**Searching crystals of three elements for a wanted mean nearest-neighbour distance**

Problem: which of 11 crystals of three elements has a mean nearest-neighbour distance of 2.607 Å, within 0.030 Å? The mean nearest-neighbour distance is calculated with PBE in VASP 6.6.1, one candidate at a time.

The table gives the known mean atomic mass of the candidates:

| candidate | mean atomic mass (u) |
|---|---|
| Au5PdSn6 (P-3m1) | 150.29 |
| Hf2TaC3 (I4/mmm) | 95.66 |
| Al5AgSe8 (F-43m) | 62.47 |
| CoPtGe2 (Pmc2_1) | 99.82 |
| Al2CoCu2 (Imm2) | 48.00 |
| AgAu2Sn (F-43m) | 155.13 |
| TaTeS (F-43m) | 113.54 |
| Mg2PI (P3m1) | 51.62 |
| Mg3ZnO4 (Imm2) | 25.29 |
| Sc3GaC (Pm-3m) | 43.32 |
| TaNb5N6 (P-6m2) | 60.79 |

For crystals of three elements, earlier results suggest that a higher mean atomic mass mostly comes with a larger mean nearest-neighbour distance. The candidates are picked with this in mind. For Al2CoCu2, the first candidate, the calculation gives 2.481 Å. Below the target: a higher mean atomic mass is needed, and TaNb5N6, at 60.79 u, gives 2.212 Å. This is a step in the wrong direction: TaNb5N6 does not follow the rule of thumb, showing that mean atomic mass is not the only factor. The search continues. Since the value is too low, the search moves to a higher mean atomic mass. The choice is CoPtGe2 (99.82 u), which gives 2.401 Å. By a linear estimate from the last two results, the target lies at a mean atomic mass near 142.36 u. Closest among the rest is Au5PdSn6, at 150.29 u, which gives 2.843 Å. A straight line through the last two results puts the target at a mean atomic mass of about 123.34 u. Of the crystals left, TaTeS comes nearest (113.54 u) and gives 2.595 Å. Here the crystal meets the target of 2.607 Å, and no further candidates need checking.